Which of 9 crystals of two elements has a transverse speed of sound of 3.4 km/s, within 0.2 km/s? The transverse speed of sound is calculated with rVV10 in Quantum ESPRESSO, one candidate at a time.

We already have the mean atomic mass for all candidates, as listed here.

| candidate | mean atomic mass (u) |
|---|---|
| InN (rock salt) | 64.4 |
| ScN (rock salt) | 29.5 |
| MgS (zinc blende) | 28.2 |
| BN (wurtzite) | 12.4 |
| LaIn (CsCl type) | 126.9 |
| CdS (zinc blende) | 72.2 |
| BP (zinc blende) | 20.9 |
| AlRh (CsCl type) | 64.9 |
| MgO (rock salt) | 20.2 |

To choose among the candidates, we use what earlier results show for crystals of two elements: a higher mean atomic mass mostly comes with a lower transverse speed of sound.

First calculated: BP, giving 7.4 km/s.

Since the value lies above the target, we take AlRh, whose mean atomic mass is higher at 64.9 u. Its result is 3.4 km/s.

So this crystal meets the target 3.4 km/s, and no further candidates need to be checked.